Screening crystals of three elements for a given effective hole mass

This section describes how I searched 12 crystals of three elements for an effective hole mass of 0.699 mₑ (within 0.050 mₑ), computing the effective hole mass for each candidate in turn with LDA in GPAW.

The minimum direct gap of each candidate is known from earlier calculations and is listed below.

| candidate | structure | minimum direct gap (eV) |
|---|---|---|
| SnPbO3 | Amm2 | 2.71 |
| AlInO3 | R-3c | 2.34 |
| AlGa3P4 | P-43m | 1.52 |
| LiScO2 | P4_12_12 | 4.33 |
| Al4AsP3 | P-43m | 1.13 |
| MgZn2S3 | Imm2 | 2.47 |
| HfPdGe | half-Heusler | 1.48 |
| TiSi2C3 | I-4m2 | 0.79 |
| HfPtSn | half-Heusler | 1.86 |
| K4BrCl3 | Pmmm | 4.51 |
| Zn3BeS4 | P3m1 | 2.62 |
| RbScSe2 | R-3m | 1.88 |

Among crystals of three elements, a larger minimum direct gap has mostly gone with a larger effective hole mass in earlier results, and I chose candidates accordingly.

For the first candidate, K4BrCl3, the calculation gives 0.897 mₑ.

To bring the result down, I turned to LiScO2, which has a smaller minimum direct gap of 4.33 eV. Its result is 4.308 mₑ.

This does not follow the rule of thumb: LiScO2 lies further from the target. The minimum direct gap alone therefore does not decide the result, and I continued. Since the result exceeds the target, the next candidate has a smaller minimum direct gap. I took TiSi2C3 (0.79 eV) and obtained 0.718 mₑ.

This crystal is therefore the one I was looking for.